Finding the biaxial strain in the (0001) plane that gives WMoS4 (P-6m2) a chosen in-plane stress

Calculations with LDA, run in SIESTA 5.4.2, can tell us at which biaxial strain in the (0001) plane the in-plane stress of WMoS4 (P-6m2) comes to 4.048 GPa, within a tolerance of 0.600 GPa. It helps to keep in mind that the calculations cover just -2, -1, +1 and +2 %, and nothing beyond these settings.

At +2 %, the starting point, the result is 5.903 GPa. The value so far is too high. Since more stretching needs more tensile stress, the next setting to try is +1 %, on the side this points to. It gives 3.047 GPa. The target of 4.048 GPa lies between the results for +1 % and +2 %, two neighbouring settings, but neither of them comes within the tolerance. The closer of the two is +1 %, with 3.047 GPa. A straight line drawn between the two results would reach the target at about +1.4 %.